Calculations with r2SCAN in VASP 6.6.1 are used to find out which biaxial strain in the (001) plane brings the volume per atom of Zr2VWO8 (Cmmm) to 11.86 Å³, to within 0.01 Å³. No settings other than -1.5, -1, -0.5 and 0 % can be used in the calculations.

A first run is made at 0 %, and it gives 12.09 Å³. The current result is too high. From physics it is known that stretching a crystal usually gives it more volume. Following this, the next run used -1 % and gave 11.93 Å³. Following a straight line through the last two points, the target should be reached at about -1.44 %. At -1.5 %, the closest setting available, the result is 11.86 Å³. This result is close enough to the target of 11.86 Å³, and the search stops after three runs.